The question is which of 10 crystals of space group Pmm2 reaches a net spin moment per atom of 0.60 μB, with a tolerance of 0.04 μB. Candidates are calculated individually with PBEsol in VASP. The volume per atom of each candidate is known from earlier calculations and is listed below.

| candidate | volume per atom (Å³) |
|---|---|
| La4Mn3RuSi4 | 20.0 |
| Fe2Ni3PdPt2 | 12.5 |
| Co6NiPt | 11.1 |
| Fe2Ni4PtIr | 11.8 |
| FeCo2Ni | 10.5 |
| CoNiRu2 | 12.0 |
| FeCo2Ni4Au | 11.3 |
| FeCoNi2 | 10.6 |
| Fe3CoNi7Pd | 11.0 |
| TiAlAg6 | 16.3 |

The candidates are crystals of space group Pmm2. For such crystals of space group Pmm2, earlier results link a larger volume per atom with a smaller net spin moment per atom in most cases. The choice relies on this link.

Starting with FeCo2Ni, the result is 1.55 μB.

The result is too high, so the next candidate has a larger volume per atom: TiAlAg6, at 16.3 Å³. It gives 0.05 μB.

Below target. Next is Fe2Ni3PdPt2, chosen for its smaller volume per atom (12.5 Å³), with the result 1.16 μB.

Result of the search: no match. To meet the target of 0.60 μB, the wanted crystal should have a volume per atom between 12.5 Å³ and 16.3 Å³, judging from the computed values and the rule used to choose candidates. No untried candidate lies in this range. The best result was 0.05 μB, for TiAlAg6.